# Tuning the density of Mo4Te5S3 (Cm) by share of S replaced by Se

The aim is to find the share of S replaced by Se that brings the density of Mo4Te5S3 (Cm) to 6.82 g/cm³, within 0.03 g/cm³. Each run is a rev-vdW-DF2 calculation in Quantum ESPRESSO. For reference, the available settings are 0, 33.3, 66.7 and 100 %, and no others.

Starting at 100 %, the calculation gives 7.34 g/cm³. A value above the target at the outermost setting leaves settings on one side only. The next, 66.7 %, yields 7.17 g/cm³. Continuing in the same direction, the next run is at 33.3 %, with a result of 7.00 g/cm³. The target is still ahead in the same direction. A run at 0 % gives 6.81 g/cm³. That is close enough to the target of 6.82 g/cm³, and the search stops here.